We search 14 crystals of space group P2_1/c for one with a mean nearest-neighbour distance of 2.08 Å, within 0.03 Å, and calculate each candidate in turn with SevenNet-0 in SevenNet. The table lists the mean atomic mass of each candidate, which is already known.

| candidate | mean atomic mass (u) |
|---|---|
| TaSN | 76 |
| NbInO4 | 45 |
| NbRuO4 | 43 |
| TiVO4 | 27 |
| GeSnN2 | 55 |
| HfB2O5 | 35 |
| HfTaO4 | 71 |
| CoSb2 | 101 |
| SiGeO4 | 27 |
| CuF2 | 34 |
| CdP4 | 47 |
| ScTaO4 | 48 |
| Rb2SrSnBr6 | 86 |
| HfNbO4 | 56 |

Among crystals of space group P2_1/c, a higher mean atomic mass mostly goes with a larger mean nearest-neighbour distance, according to earlier results. This guides which candidate we try. We start with TaSN, which gives 2.23 Å. This is too high, so we move to a crystal with a lower mean atomic mass: HfTaO4, with 71 u. It gives 2.06 Å. HfTaO4 meets the target with 2.06 Å, after two runs.